### Searching crystals that contain titanium for a given bulk modulus

Question: which of 14 crystals that contain titanium has a bulk modulus of 108.7 GPa, within 3.0 GPa? We calculate the bulk modulus with SevenNet-l3i5 in SevenNet 0.13.0, one candidate at a time. From earlier calculations, the volume per atom of each candidate is already known:

```
candidate,volume per atom (Å³)
TiSiO4 (F-43m),20.99
LiLaTi2O6 (P4/mmm),11.85
Ba3HfTi2O9 (P-3m1),13.68
TiAl4Cu (Amm2),15.20
TiGe4SnO12 (C2),13.67
Ti2S2O (P-6m2),15.71
LuScTi2O7 (C2/c),13.91
HfTiPb2O6 (Amm2),13.94
Ti3InN2 (P6_3/mmc),12.80
TiCr2Ge6 (C222),14.82
Zr3Ti3In2C2 (P-4m2),17.28
TiN (WC type),9.91
Hf3Ti3Si2C4 (P3m1),13.45
HfTiCO (R3m),11.53
```

In earlier results for crystals that contain titanium, volume per atom and bulk modulus mostly move in opposite directions: a larger volume per atom, a lower bulk modulus. That tells us where to look.

HfTiCO first. Its bulk modulus is 181.1 GPa.

The result is above the target, so we move to a larger volume per atom. Ti2S2O has 15.71 Å³ and gives 107.0 GPa.

This is the crystal that was sought, with a value matching 108.7 GPa.